## Choice of strain along [001] under uniaxial stress for a target median optical transition energy of MgPbP2 (I-42d)

The aim is to find the strain along [001] under uniaxial stress at which the median optical transition energy of MgPbP2 (I-42d) reaches 3.10 eV, within 0.01 eV. Calculations with r2SCAN in VASP 6.6.1 are used. Runs can be made at 0, +0.8, +1.6 and +2.4 % and at no other settings.

At 0 %, the first run yields 3.17 eV. With the value of the first run too high at the extreme setting, the search can proceed in one direction only. It continues with +1.6 %, giving 3.10 eV. This satisfies the target within tolerance, and the search ends.